Which of 8 crystals of two elements has a maximum zone-centre phonon frequency without LO shift of 135.4 cm⁻¹, within 10.0 cm⁻¹? I worked through them one at a time with RPBE calculations in VASP.

Here is the mean nearest-neighbour distance for each candidate, taken from earlier calculations:

| candidate | structure | mean nearest-neighbour distance (Å) |
|---|---|---|
| TaP | rock salt | 2.54 |
| ZnCu | CsCl type | 2.60 |
| AlP | zinc blende | 2.40 |
| ZnAu | CsCl type | 2.79 |
| SnO2 | rutile | 2.10 |
| InP | zinc blende | 2.61 |
| Hf2Cd | I4/mmm | 3.09 |
| CaCd | CsCl type | 3.40 |

Earlier results for crystals of two elements suggest that the maximum zone-centre phonon frequency without LO shift is mostly lower when the mean nearest-neighbour distance is larger. That guided my choice.

For SnO2, my first candidate, the maximum zone-centre phonon frequency without LO shift is 701.0 cm⁻¹. This is too high, so a crystal with a larger mean nearest-neighbour distance is next: CaCd, with 3.40 Å. It gives 131.1 cm⁻¹. So this crystal is the answer, after two runs.